## A step-by-step search among crystals that contain chlorine for a target density

In this example we search among 13 crystals that contain chlorine. The goal is a density of 2.912 g/cm³, within 0.200 g/cm³. We run PBE+D3(BJ) calculations in CP2K, one candidate after another.

Here are the candidates with their mean atomic mass. These values are known in advance.

```
candidate   structure  mean atomic mass (u)
CsRbMg2Cl6      P-6m2                    48
RbLaAsCl          R3m                    84
BiClO          P4/nmm                    87
CuCl         P4_2/ncm                    49
Cs3TlCl6        Fm-3m                    82
CdHgPCl          Pmm2                    95
KCl         rock salt                    37
GaTeCl           Pnnm                    78
CuCl        CsCl type                    49
GaCuCl4          P2/m                    46
CuAuICl          Pmm2                   106
Ag6BrClO2      P4/mmm                    79
Li6BrClO2      P4/mmm                    19
```

Earlier results for crystals that contain chlorine show a trend. Those with a higher mean atomic mass mostly have a higher density. We use this to guide our choice.

The search starts at Ag6BrClO2. There the density is 7.291 g/cm³. This result is too high. So we pick a crystal with a lower mean atomic mass. We choose Li6BrClO2, whose mean atomic mass is 19 u. It gives 2.725 g/cm³. This is the crystal we were looking for. The search stops here.